## Adjusting pressure to reach a target elastic constant C12 in TiAlCu2 (Heusler)

At which pressure does TiAlCu2 (Heusler) have an elastic constant C12 of 189.14 GPa, to within 3.00 GPa? Calculations with PBEsol in VASP 6.6.1 are used to answer this. At present, the calculations can be carried out at 0, 4, 8 and 16 GPa only.

At 0 GPa, the first result is 129.30 GPa.

Too low at the extreme setting means the remaining settings are all on one side. The next run uses 4 GPa and returns 145.08 GPa.

A straight line through the last two runs reaches the target at about 15.2 GPa. The nearest available setting is 16 GPa, which gives 190.55 GPa.

Here the result falls within the tolerance around the target 189.14 GPa, and the search ends.